### Tuning the transverse strain of MgZnO2 (P3m1) through the strain along [0001] under uniaxial stress

We determine, through calculations with PBEsol in Quantum ESPRESSO 7.5, the strain along [0001] under uniaxial stress at which the transverse strain of MgZnO2 (P3m1) equals -0.664 % within 0.060 %. Only the settings -2, -1, +1 and +2 % were available for the calculations, and any answer must be drawn from them.

The first run, at -1 %, gives 0.322 %. The value so far was too high. Because a crystal that is stretched in one direction usually shrinks across it, the next run used +1 %, which gave -0.313 %.

The straight line through the two latest points crosses the target at about +2.1 %, and the nearest available setting, +2 %, yields -0.647 %. The result falls within the tolerance, which ends the search after three runs.